Question: at which pressure does the minimum direct gap of H3C4S2NO (P-1) reach 0.788 eV, within 0.030 eV? Answered with r2SCAN+D3(BJ) calculations in the unnamed plane-wave code. The available settings are 0, 1.5, 3 and 6 GPa, and no runs can be made at other values.

Initial setting 0 GPa gives 1.359 eV. First run at an extreme setting: the value is too high. All remaining settings lie on one side of it. Next is 1.5 GPa, with a result of 1.169 eV.

Right direction, not far enough. Next at 3 GPa: 1.010 eV. From a linear estimate, the target lies at about 5.1 GPa. Running the nearest setting, 6 GPa: 0.797 eV. That is near enough to 0.788 eV, so the search ends after four runs.

Runs, in the order made:

| pressure (GPa) | minimum direct gap (eV) |
|---|---|
| 0 | 1.359 |
| 1.5 | 1.169 |
| 3 | 1.010 |
| 6 | 0.797 |